Sought: the biaxial strain in the (001) plane at which ZrTiPb2O6 (P4mm) has a strain normal to the plane of -3.1 %, within 0.4 %. Calculations with PBEsol in the unnamed plane-wave code. Of all settings, only -2.4, -1.2, +1.2 and +2.4 % can be used for runs.

Starting at +1.2 %, the result is -1.8 %.
As a crystal that is stretched in a plane usually gets thinner across it, a value that is too high points to +2.4 %. That run gives -3.1 %.
The search is complete after two runs, as this result lies within tolerance.